### Crystals that contain aluminium screened for a given mean nearest-neighbour distance

The question is which of 10 crystals that contain aluminium has a mean nearest-neighbour distance of 2.726 Å, within 0.030 Å. The mean nearest-neighbour distance is calculated for one candidate at a time with optB88-vdW in CP2K. The candidates are listed with their known mean atomic mass.

<table>
<tr><th>candidate</th><th>structure</th><th>mean atomic mass (u)</th></tr>
<tr><td>Sc3AlN4</td><td>C2/m</td><td>27.23</td></tr>
<tr><td>TiNbAl6</td><td>C2/m</td><td>37.83</td></tr>
<tr><td>Sc2AlInN4</td><td>P3m1</td><td>35.97</td></tr>
<tr><td>Al2GaB3As3N3</td><td>P-62m</td><td>35.24</td></tr>
<tr><td>AlSb</td><td>zinc blende</td><td>74.37</td></tr>
<tr><td>TaAlO4</td><td>P-4m2</td><td>45.32</td></tr>
<tr><td>BaAl4</td><td>I4/mmm</td><td>49.05</td></tr>
<tr><td>ZrNb3Al2C2</td><td>P3m1</td><td>55.99</td></tr>
<tr><td>Al6SbP5</td><td>P3m1</td><td>36.54</td></tr>
<tr><td>GaAlAs2</td><td>P-4m2</td><td>61.64</td></tr>
</table>

Among crystals that contain aluminium, a higher mean atomic mass has mostly been found together with a larger mean nearest-neighbour distance in earlier results. The choice of the next candidate was guided by this.

1. First, GaAlAs2 is tried, giving 2.487 Å.
2. With the result below the target, AlSb is calculated next, as its mean atomic mass of 74.37 u is higher. This yields 2.701 Å.

This crystal is therefore the one that was sought, and the search ends after two runs.